Suppose a volume per atom of 10.4 Å³ is required, within 0.6 Å³. Which of 15 crystals that contain gallium provides it? We calculate candidates one at a time, using the unnamed code with PBEsol.

Already available for each candidate is its mean atomic mass, as listed here.

| candidate | structure | mean atomic mass (u) |
|---|---|---|
| Ga3InAs4 | P-43m | 78 |
| GaP | R-3m | 50 |
| Ta4GaSe8 | F-43m | 110 |
| Ga2Cu | P1 | 68 |
| YGa2 | P6/mmm | 76 |
| GaAlN2 | P-4m2 | 31 |
| AlGaAsN | P3m1 | 46 |
| Ga2In2As3P | Cmm2 | 78 |
| GaAs | Pm-3n | 72 |
| GaAs | P4_2/mnm | 72 |
| AlGa3O6 | Cm | 33 |
| TlGaO2 | R-3m | 77 |
| GaO | P4_2/mnm | 43 |
| GaIr3Si2 | P6/mmm | 117 |
| Ga2O3 | R-3c | 37 |

Among crystals that contain gallium, earlier results show that the volume per atom is mostly larger where the mean atomic mass is higher. This rule guides the search. Starting with GaP, the calculation gives a volume per atom of 20.2 Å³. Too high, then. Next is GaAlN2, whose mean atomic mass of 31 u is lower, and it yields 10.9 Å³. So GaAlN2 is the answer, with 10.9 Å³, found after two runs.